At which biaxial strain in the (001) plane does the density of Ga5As4P (I-4) come to 4.820 g/cm³, within 0.008 g/cm³? Calculations with PET-OMat-S in UPET 0.3.1 are used to answer this. Runs are possible at -1.5, -0.75, 0, +0.75 and +1.5 % only, so the answer has to be one of these settings.

The first run, at −1.5 %, gives 4.949 g/cm³. The value so far is too high. Since stretching a crystal usually lowers its density, the next setting is −0.75 %, which gives 4.905 g/cm³.

From a linear estimate through the last two runs, the target lies near +0.70 %, so the next run is at +0.75 %, the closest setting available. It gives 4.823 g/cm³. With this value inside the tolerance, the search stops after three runs.

The complete set of runs, in the order in which they were made, is given in the table below.

```
strain (%)  density (g/cm³)
−1.5                  4.949
−0.75                 4.905
0.75                  4.823
```